### Setting the static permittivity of Sc2GaN3 (Immm) by adjustment of pressure

At which pressure does the static permittivity of Sc2GaN3 (Immm) come to 48.83, within 2.00? Calculations with PBE, performed in VASP, are used to answer this. Calculations are available only at the following settings: 0, 5, 10 and 20 GPa.

A first calculation at 0 GPa yields 111.08. The opening run was placed at the end of the range and returned a value above the target. This leaves candidate settings on one side only. The run at 5 GPa follows and yields 68.44. The last step went in the right direction but not far enough. The next run, at 20 GPa, gives 43.03. The results at 5 GPa and 20 GPa lie on either side of the target. A run at 10 GPa, between them, gives 54.74. The target of 48.83 lies between the results for the neighbouring settings 10 GPa and 20 GPa, but neither result is within the tolerance. The closest is 20 GPa, with 43.03. A straight line between the two results reaches the target at about 15.0 GPa.

The table below lists each run described above, in the order performed.

```
pressure (GPa)	static relative permittivity
0	111.08
5	68.44
20	43.03
10	54.74
```